# Setting the volume per atom of Mg3CdO4 (Pm-3m) by adjusting the biaxial strain in the (110) plane

The aim is to find the biaxial strain in the (110) plane at which the volume per atom of Mg3CdO4 (Pm-3m) equals 10.54 Å³ to within 0.03 Å³. I use PBEsol calculations carried out with VASP 6.6.1. Calculations were feasible at -1, 0, +1 and +2 % and at no other setting.

I begin at 0 %, where I find 10.62 Å³.

At this point my result was too high. It is known that stretching a crystal usually gives it more volume, so the next setting I chose was -1 %, and it yielded 10.47 Å³. Neither -1 % nor 0 % reaches 10.54 Å³ within the tolerance, although these neighbouring settings enclose it. I therefore report -1 %, whose result of 10.47 Å³ is the closest. From a linear interpolation between the two results, the target would be met at about -0.5 %.